**Finding the strain along [110] under uniaxial stress that gives Ba2Hf2SO5 (I4/mmm) its target minimum direct gap**

The question for Ba2Hf2SO5 (I4/mmm) is at which strain along [110] under uniaxial stress its minimum direct gap reaches 2.19 eV, within 0.01 eV. We are answering it with PBE calculations in Quantum ESPRESSO 7.5. Runs are only possible at -2.25, -1.5, -0.75 and 0 %.

First up is the run at 0 %, which gives 2.30 eV.

A value that is too high from the very end of the range narrows things down to one side. Our next run therefore used -1.5 %, and it returned 2.23 eV.

A linear estimate from the last two runs points to about -2.36 %. The nearest available setting is -2.25 %, and it gives 2.19 eV.

With that inside the tolerance, we can stop. The search used three runs altogether.